Finding the pressure that gives YInN2 (R-3m) a set density

Search over pressure for YInN2 (R-3m): the density should come to 7.251 g/cm³ within 0.009 g/cm³. Calculations: PBEsol, VASP. Calculations can be done at 0, 1.5, 3 and 4.5 GPa only.

Run 1 at 0 GPa yields 7.193 g/cm³. The value so far is too low. Since pressure raises the density, the next setting is 1.5 GPa, which gives 7.254 g/cm³. That is near enough to 7.251 g/cm³, so the search ends after two runs.